Which of 14 point defects in crystals that contain oxygen has a substitution energy of 1.6 eV, within 0.4 eV? To answer this, the substitution energy was calculated one candidate at a time using PET-OMat-S in UPET. The following table summarises the change in volume per atom of each candidate as known from earlier calculations.

| candidate | crystal structure | defect | change in volume (%) |
|---|---|---|---|
| Mg4ZnO5 | R-3m | Au-doped, cell of 40 atoms | 2.6 |
| NbAlO4 | Pbcn | Hg-doped, cell of 48 atoms | 3.3 |
| MgSnO3 | R-3 | Ta-doped, cell of 40 atoms | −0.6 |
| ZnGaNO | Pca2_1 | Se-doped, cell of 32 atoms | 5.1 |
| Mg2TiGeO6 | R3 | Cu-doped, cell of 40 atoms | 0.0 |
| PbO2 | P4_2/mnm | Al-doped, cell of 24 atoms | −5.0 |
| Zn3Cd2O5 | R3m | Mg-doped, cell of 30 atoms | 0.0 |
| Ag5Pb2O6 | P-31m | Sn-doped, cell of 26 atoms | −1.9 |
| TiGeO4 | P-42_1m | Nb-doped, cell of 24 atoms | 2.4 |
| TaNO | P2_1/c | As-doped, cell of 48 atoms | 3.0 |
| In2O3 | R-3c | Sn-doped, cell of 30 atoms | 0.4 |
| MgTiB2O6 | R-3 | Ag-doped, cell of 40 atoms | 2.9 |
| TaPO5 | C2/c | As-doped, cell of 28 atoms | 2.7 |
| Si2N2O | Cmc2_1 | Sb-doped, cell of 30 atoms | 3.5 |

Earlier results for point defects in crystals that contain oxygen show that those with a larger change in volume per atom mostly also have a higher substitution energy, and this trend was used to guide the choice of candidates. The search begins with Ag-doped MgTiB2O6, for which the calculation gives 6.4 eV. As this is too high, a crystal with a smaller change in volume per atom was needed, so Mg-doped Zn3Cd2O5 (change in volume per atom of 0.0 %) came next and gave −2.4 eV. Drawing a straight line through the last two results, the target would be reached at a change in volume per atom of about 1.3 %, so the nearest remaining candidate, Sn-doped In2O3 (0.4 %), was calculated next and gives 0.3 eV. Since the result is too low, I chose a crystal with a larger change in volume per atom next, namely Nb-doped TiGeO4 (2.4 %), and it gives 1.7 eV. Since this result lies within the tolerance, this crystal is the one being looked for, and the search was complete after four runs.